Calculations with WC in SIESTA are carried out at several settings of share of Ge replaced by Si in order to determine where the lattice parameter a of Mg2Ge (antifluorite) reaches 6.3653 Å, within 0.0020 Å. Calculations are available only at the following settings: 0, 25, 50, 75 and 100 %.

Starting at 100 %, the value obtained is 6.3577 Å. With the first run placed at the limit of the range and its value below the target, the choice of direction is fixed. The workflow proceeds to 75 %, for which the result is 6.3656 Å. The result matches the target within the tolerance, and the workflow stops after two runs.